Which of 10 crystals that contain arsenic has a maximum zone-centre phonon frequency without LO shift of 775 cm⁻¹, within 10 cm⁻¹? We calculate the maximum zone-centre phonon frequency without LO shift with LDA in GPAW, one candidate at a time.

Earlier calculations give the mean nearest-neighbour distance of each candidate, as the following table lists.

```json
[
  {"candidate": "In2SbAs", "structure": "P-4m2", "mean nearest-neighbour distance (Å)": 2.67},
  {"candidate": "Al2BAs2P", "structure": "I-4m2", "mean nearest-neighbour distance (Å)": 2.24},
  {"candidate": "MgNiAs", "structure": "half-Heusler", "mean nearest-neighbour distance (Å)": 2.45},
  {"candidate": "AlIn2AsP2", "structure": "I-4m2", "mean nearest-neighbour distance (Å)": 2.46},
  {"candidate": "Al4As3P", "structure": "P-43m", "mean nearest-neighbour distance (Å)": 2.40},
  {"candidate": "SbAsO4", "structure": "I4_1/a", "mean nearest-neighbour distance (Å)": 1.82},
  {"candidate": "In4Sb2AsP", "structure": "I-4", "mean nearest-neighbour distance (Å)": 2.61},
  {"candidate": "CaLiAs", "structure": "P-6m2", "mean nearest-neighbour distance (Å)": 2.66},
  {"candidate": "GaInAs2", "structure": "P3m1", "mean nearest-neighbour distance (Å)": 2.48},
  {"candidate": "Al2SbAs", "structure": "P-4m2", "mean nearest-neighbour distance (Å)": 2.51}
]
```

The choice of the next candidate follows a trend seen in earlier results for crystals that contain arsenic: a larger mean nearest-neighbour distance mostly comes with a lower maximum zone-centre phonon frequency without LO shift.

We begin with Al4As3P, which gives 402 cm⁻¹. We are below the target and move to SbAsO4, whose mean nearest-neighbour distance of 1.82 Å is smaller. This gives 774 cm⁻¹. This is the crystal the search looks for, and the search ends after two runs.